This search aims to identify, among 11 crystals of space group P3m1 that contain tin, one whose density of states near the Fermi level equals 0.481 states/eV per atom within 0.010 states/eV per atom. The density of states near the Fermi level of each candidate is computed individually with PBEsol in Quantum ESPRESSO. The geometries were not optimized with the present method. They had been relaxed with PBE in advance. The table below gives the known mean atomic mass of every candidate.

\begin{tabular}{lr}
\hline
candidate & mean atomic mass (u) \\
\hline
CuAu2Sn & 144.05 \\
Ge3Sn2C3 & 61.42 \\
Si4GeSnC4 & 35.17 \\
CoCu2AuSn4 & 107.23 \\
Ge4SnC3 & 55.66 \\
HfTiSnN3 & 64.51 \\
CuAg2Sn & 99.50 \\
Si4SnPbC4 & 48.63 \\
In2CuSn & 102.97 \\
In2NiSn & 101.76 \\
In2AuSn & 136.33 \\
\hline
\end{tabular}

In earlier results for crystals of space group P3m1 that contain tin, the densities of states near the Fermi level and mean atomic masses mostly rise together: a higher mean atomic mass goes with a higher density of states near the Fermi level. The search draws on this.

The search starts with Ge4SnC3, for which the calculation gives 0.224 states/eV per atom. The result lies below the target. Moving to a higher mean atomic mass, the next candidate is CoCu2AuSn4 (107.23 u), which gives 0.442 states/eV per atom. Because the result lies below the target, the choice falls on a crystal with a higher mean atomic mass, namely In2AuSn (136.33 u). The calculated value is 0.486 states/eV per atom. The result matches the target of 0.481 states/eV per atom within the tolerance, so this crystal is the one sought, found after three runs.